# Looking through crystals that contain gallium for a target volume per atom

The goal here is to find, among 10 crystals that contain gallium, a crystal with a volume per atom of 33.769 Å³, within 0.700 Å³. Each candidate is calculated separately with PET-MAD-S 1.6 in UPET 0.3.1. Before the search begins, the mean atomic mass is known for every candidate. The table lists these values.

| candidate | structure | mean atomic mass (u) |
|---|---|---|
| Lu2ScGa9 | P-3m1 | 85.20 |
| Al2Ga2SbAs3 | P3m1 | 67.49 |
| AlGa2In3AsN5 | P3m1 | 54.65 |
| Al5GaP6 | P31m | 32.54 |
| AlGa2SbN2 | I-4m2 | 52.70 |
| GaIn6As5P2 | R3m | 85.37 |
| LiGa3 | Cu3Au type | 54.03 |
| VGaO4 | Cmmm | 30.78 |
| GaIn4Sb5 | Imm2 | 113.78 |
| ScGaN2 | C2 | 35.67 |

We can narrow the search with a trend seen in earlier results for crystals that contain gallium: those with a higher mean atomic mass mostly also have a larger volume per atom.

1. A first calculation for Lu2ScGa9 gives 17.630 Å³.
2. Too low. The next choice is GaIn4Sb5, with a higher mean atomic mass of 113.78 u, and it yields 33.710 Å³.

This result meets the tolerance, so this crystal is the one we wanted.